The aim is a mean nearest-neighbour distance of 2.3681 Å for Ba4HfO6 (R-3c), within 0.0009 Å, by changing the biaxial strain in the (0001) plane. Each setting was calculated with PBE, using Quantum ESPRESSO. Keep in mind that we can only run the calculations at -0.5, 0, +0.5 and +1 %, so the answer has to be one of those settings.

A first run at 0 % gives 2.3658 Å. The current result is too low, and stretching a crystal usually moves its atoms apart. Putting those two together, the next setting to try was +1 %. It gave 2.3728 Å. Drawing a straight line through the last two results puts the target at roughly +0.33 %. The closest setting I could use is +0.5 %, and it gives 2.3703 Å. The search ends without a match. The target of 2.3681 Å falls between the results for the neighbouring settings 0 % and +0.5 %, and both miss it by more than the tolerance. +0.5 % comes closest, with 2.3703 Å. Interpolating linearly, the target would be reached at roughly +0.26 %.

Here are the same runs again as a table, in the order they were done.

```
strain (%)  mean nearest-neighbour distance (Å)
0                                        2.3658
1                                        2.3728
0.5                                      2.3703
```